I looked for the pressure at which the density of YRh (CsCl type) hits 8.171 g/cm³ (tolerance 0.020 g/cm³), using PW91 in SIESTA. Runs are only available at 0, 2, 4 and 8 GPa.

At 0 GPa the result is 7.908 g/cm³. Pressure raises the density. With the current value too low, that points to 2 GPa, and the run there gives 8.032 g/cm³. Drawing a straight line through the last two results gives about 4.2 GPa. At 4 GPa, the closest setting, the result is 8.166 g/cm³. That is close enough, so the search stops after three runs.